**Identifying, among crystals of space group Imm2 that contain nitrogen, a crystal with the required shear modulus**

The question is which of 8 crystals of space group Imm2 that contain nitrogen has a shear modulus of 92 GPa, to within 4 GPa. The shear modulus is calculated for one candidate at a time with UPET at the PET-OMat-S level.

From earlier work, the volume per atom is available for each of the candidates, and is collected in the following table.

| candidate | volume per atom (Å³) |
|---|---|
| TiNb3N4 | 10.8 |
| Ga2InSbN2 | 17.8 |
| Hf3VN4 | 11.0 |
| HfTi2Nb2C2N3 | 10.9 |
| AlGa2In5As2N6 | 17.0 |
| HfTiVN3 | 10.2 |
| V4Fe4N | 11.2 |
| ZrHfTiN3 | 11.2 |

In earlier results for crystals of space group Imm2 that contain nitrogen, the volumes per atom and shear moduli have mostly moved in opposite directions, a larger volume per atom usually meaning a lower shear modulus. The selection follows this pattern.

The calculation for Hf3VN4, the first candidate, yields 139 GPa. The value lies above the target, and V4Fe4N, whose volume per atom of 11.2 Å³ is larger, is tried next. The result is 89 GPa. As the value lies within the tolerance of the target, this crystal is the one sought, found after two runs.